### Matching a set elastic constant C11 within crystals of three elements

Question: which of 9 crystals of three elements has an elastic constant C11 of 88.3 GPa, within 8.0 GPa? We calculate the elastic constant C11 with PET-OMAD-S in UPET, one candidate at a time. From earlier calculations, the mean nearest-neighbour distance of each candidate is already known:

```
candidate         mean nearest-neighbour distance (Å)
SrWS4 (I4_1/a)                                 2.3349
CdPb2S3 (P-3m1)                                2.8326
ScTi6Mo (P-6m2)                                2.8514
GaInN2 (P-4m2)                                 2.0158
Sc3AlC (Pm-3m)                                 2.4186
Al4CuIr (P4/mmm)                               2.5265
ZrHf3N4 (P-6m2)                                2.2460
CuAgRu (I4mm)                                  2.6091
LiSbTe2 (R-3m)                                 2.9893
```

Earlier results for crystals of three elements show that those with a larger mean nearest-neighbour distance mostly have a lower elastic constant C11. That guides the choice here. We start with Sc3AlC, which gives 217.5 GPa. Since that is too high, we pick a crystal with a larger mean nearest-neighbour distance, namely CdPb2S3 at 2.8326 Å. It gives 88.1 GPa. That fits, so the search stops with this crystal after two runs.